**A screen of films that contain sulfur for a given ionisation energy**

This record asks which of 10 films that contain sulfur has an ionisation energy of 5.9 eV, to within 0.1 eV. The ionisation energy is calculated for one candidate at a time with LDA in SIESTA. Previous calculations supply the band gap of each candidate, shown in the table that follows.

```
candidate       crystal structure                   film  band gap (eV)
ZnCd2Te2S(010)               Imm2                  6.5 Å          1.025
NaAlSeS(11-20)                R3m                 16.2 Å          1.840
Cd2TeS(110)                     –  9 Å, S at the surface          1.075
MgCdS2(11-20)                P3m1                  4.0 Å          3.110
Zn2SeS(11-20)                 R3m                  5.9 Å          2.262
CdHgSeS(11-20)               P3m1                  4.2 Å          2.081
Pb2SeS(100)                P4/nmm                  8.6 Å          0.948
Hg3TeS2(110)                    –  7 Å, S at the surface          0.493
CaSO4(001)                   Cmcm                 10.5 Å          5.799
Al2S3(10-10)                 R-3c                  3.5 Å          2.838
```

Earlier work on films that contain sulfur suggests that their band gaps and ionisation energies mostly rise together, a larger band gap going with a higher ionisation energy. That guided the selection here.

The first candidate is Pb2SeS(100), with an ionisation energy of 4.7 eV. Too low. Moving to a larger band gap, the search takes Al2S3(10-10), at 2.838 eV, which returns 6.2 eV. Taking the last two results as points on a straight line places the target at a band gap near 2.460 eV. With 2.262 eV, Zn2SeS(11-20) is the nearest remaining candidate. It gives 5.9 eV. This crystal meets the target within the tolerance, and the search finished after three runs.